This section searches 16 crystals of two elements for one with a minimum direct gap of 1.719 eV to within 0.100 eV, calculating the minimum direct gap of each candidate in turn with PBE+D3 in Quantum ESPRESSO. Lattice parameters and atomic positions come from an earlier relaxation with PBE+D3(BJ).

Known mean atomic mass of the candidates:

```
candidate,structure,mean atomic mass (u)
InS,P-6m2,73.44
Bi2Se3,R-3m,130.97
AuBr,I4_1/amd,138.44
TeO2,Pmc2_1,53.20
GaSe,P-6m2,74.35
InTe,P-6m2,121.21
CaSe2,I4/mmm,66.01
SiS2,Ibam,30.74
CdCl2,R-3m,61.10
SnS2,CdI2 type,60.94
SiS2,I-42d,30.74
InS,C2/m,73.44
CdCl2,CdI2 type,61.10
InSe,C2/m,96.90
GaS,R-3m,50.89
Sb2S3,C2/m,67.94
```

Among crystals of two elements, a higher mean atomic mass mostly goes with a smaller minimum direct gap, according to earlier results. The choice of the next candidate follows this trend. The first candidate is GaSe. Its minimum direct gap comes out as 0.784 eV. Too low. Moving to a lower mean atomic mass, TeO2 (53.20 u) is calculated next and gives 3.142 eV. A straight line through the previous two results gives a mean atomic mass of about 65.96 u for the target. Next is CaSe2 (66.01 u), the nearest remaining, with 0.406 eV. The straight line through the two latest results reaches the target near a mean atomic mass of 59.86 u. The nearest candidate left is SnS2, at 60.94 u, which gives 1.696 eV. This meets the target within the tolerance, and the search among the crystals ends here.